**Adjusting the pressure to give SiGeO4 (Imm2) a chosen lattice parameter c**

For SiGeO4 (Imm2), the task is to find the pressure at which the lattice parameter c comes to 9.1576 Å, give or take 0.0200 Å. The runs were done with r2SCAN in VASP. Keep in mind that we can only run the calculations at 0, 2.5, 5 and 7.5 GPa, so the answer has to be one of those settings.

The first run, at 0 GPa, gives 9.3625 Å.

The current result is too high, and pressure usually shortens the lattice parameters. Putting those two together, the next setting to try was 2.5 GPa. It gave 9.2880 Å.

If the value changed linearly, the target would be reached near 6.9 GPa. So the next run is at 7.5 GPa, the nearest setting available, giving 9.0206 Å.

Drawing a straight line through the last two results puts the target at roughly 4.9 GPa. The closest setting I could use is 5 GPa, and it gives 9.1514 Å.

Since this is within the tolerance, the search is finished, with four runs in total.